## Search among crystals of three elements for a specified volume per atom

Which of 10 crystals of three elements has a volume per atom of 16.2 Å³, within 0.4 Å³? To answer this, candidates are calculated one after another using PBEsol in Quantum ESPRESSO. For each candidate, the mean atomic mass is available in advance, as follows.

| candidate | structure | mean atomic mass (u) |
|---|---|---|
| Au2GeS3 | Imm2 | 93.8 |
| CdPbS2 | P3m1 | 95.9 |
| Pd4BC | I422 | 74.8 |
| GaInN2 | P-6m2 | 53.1 |
| Ni3PtGe4 | P4/mmm | 82.7 |
| In4Ni3Ag | Im-3m | 92.9 |
| CaMn4O8 | R-3m | 29.8 |
| Bi2SeO2 | I4/mmm | 105.8 |
| FeNi2Te4 | spinel | 97.7 |
| Ba2CuO3 | Immm | 64.4 |

The choice is guided by earlier results for crystals of three elements, in which a higher mean atomic mass usually accompanies a larger volume per atom.

FeNi2Te4 is taken first, and its volume per atom is 20.9 Å³.

Since the result is above the target, Ni3PtGe4 is chosen next for its lower mean atomic mass of 82.7 u. Its result is 13.3 Å³.

Linear estimate from the last two results: mean atomic mass about 88.4 u. Closest remaining candidate: In4Ni3Ag, at 92.9 u. Result: 15.9 Å³.

This meets the target of 16.2 Å³ to within tolerance, and the search among the crystals ends.